We seek the pressure at which KCl (rock salt) has an effective hole mass of 1.46 mₑ, to within 0.03 mₑ, and determine it with PBEsol calculations in Quantum ESPRESSO. Only a discrete set of settings can be examined here, namely 0, 2, 4 and 8 GPa.

At 0 GPa, the starting point, the result is 1.56 mₑ. The first run used a setting at one end of the available range, and its value came out too high. Only the settings on one side of it therefore remain, and the next is 4 GPa, which gives 1.28 mₑ. A straight line through the last two runs reaches the target at about 1.4 GPa. The nearest setting available is 2 GPa, which gives 1.39 mₑ. Between the results for 0 GPa and 2 GPa, which are neighbours among the available settings, lies the target of 1.46 mₑ. Neither result falls within the tolerance, so no setting satisfies the search. The nearer is 2 GPa, giving 1.39 mₑ, and a straight line between the two results would reach the target at about 1.2 GPa.